At which share of Te replaced by Bi does the distance to the site's neighbours of CdCu2GeTe4 (I-42m) reach 2.6937 Å, within 0.0020 Å? We answer this with PBEsol calculations in the unnamed code. Runs can be performed at 0, 3.12, 5 and 12.5 %, but not at any intermediate setting.

A first run at 5 % gives 2.6877 Å.

Too low so far. To see which way to move, we add a run at 0 %, giving 2.6335 Å.

The result went the wrong way, so the next run is at 12.5 %. It gives 2.6930 Å.

This is within the tolerance, so the search ends here after three runs.